Among 8 crystals that contain indium, which one comes to a band gap of 0.96 eV, within 0.04 eV? To find out, TASK calculations are run in GPAW 26.7.0, one crystal at a time. Structural relaxation was done first, with PBE+D3(BJ), and the calculations here were run on the resulting structures.

The table below gives the known mean atomic mass of each candidate.

| candidate | structure | mean atomic mass (u) |
|---|---|---|
| GaIn3TeSe3 | P3m1 | 97.34 |
| InTe | R3m | 121.21 |
| InSe | C2/m | 96.90 |
| InS | R3m | 73.44 |
| Ga3InTe4 | P3m1 | 104.30 |
| AlInS3 | Cm | 47.60 |
| LiInPCl | R3m | 47.05 |
| InSe | R3m | 96.90 |

In previous results for crystals that contain indium, the band gap is mostly smaller when the mean atomic mass is higher. That trend guides which candidate to try.

The search begins with InSe (C2/m), whose band gap is 1.33 eV. That is above the target, so the next candidate has a higher mean atomic mass: InTe, at 121.21 u. It gives 0.98 eV. That matches the target 0.96 eV within the tolerance, and the search ends after two runs.